Which of 10 crystals that contain magnesium has a band gap of 1.02 eV, within 0.10 eV? The band gap is calculated for one candidate at a time, with WC in FLEUR. Before these calculations, the geometries were relaxed with r2SCAN. The table lists the mean atomic mass of all candidates, known beforehand.

| candidate | mean atomic mass (u) |
|---|---|
| BaMg2Pb (P4/mmm) | 98.28 |
| Mg2TaO3 (Immm) | 46.26 |
| Mg6InCd (P-6m2) | 46.63 |
| MgHCl (P6_3/mmc) | 20.25 |
| MgCdTe2 (P-3m1) | 97.98 |
| Mg3Sb2 (P-3m1) | 63.29 |
| Mg2ZrSnO6 (Fm-3m) | 35.45 |
| NaMgSb (P4/nmm) | 56.35 |
| Mg3Zn3Al4N8 (C2) | 27.17 |
| K2CaMgF6 (Fm-3m) | 25.66 |

Earlier results for crystals that contain magnesium show a trend. Those with a higher mean atomic mass mostly have a smaller band gap. This guides the choice of the next candidate.

1. Mg2TaO3 is calculated first. It gives 0.00 eV.
2. The value is too low, so the search moves to a lower mean atomic mass. Mg2ZrSnO6 has 35.45 u, and its result is 0.98 eV.

The target was 1.02 eV. This crystal meets it. No further candidates are needed.